Calculations with PBE in Quantum ESPRESSO are run on one candidate at a time to find which of 11 crystals that contain aluminium has a formation energy of -2.591 eV/atom, within 0.100 eV/atom.

Earlier calculations give the following volume per atom for each candidate.

```
candidate,structure,volume per atom (Å³)
Al2Ga2Sb2AsP,Pm,26.0
Al2CoAg,R3m,15.0
Al2CuIrRu2,P4/mmm,13.4
Sc3AlN4,Pmmm,10.8
LaAlGaAu3,P2/m,20.4
Sc2AlGaN4,Pm,12.7
Al3GaO6,R3,9.1
AlGaIn2Sb4,Cm,33.0
Al5InN6,C2/m,9.3
Al3BiO6,R3,10.3
SrTiAl2O6,P4/mmm,10.1
```

For crystals that contain aluminium, earlier data link a larger volume per atom to a higher formation energy in most cases, and this steers the selection.

A first calculation, for Al3BiO6, gives -2.379 eV/atom. The last result is too high, so a crystal with a smaller volume per atom comes next: Al3GaO6, at 9.1 Å³. It gives -2.685 eV/atom. Close enough to -2.591 eV/atom, so this crystal is the one looked for.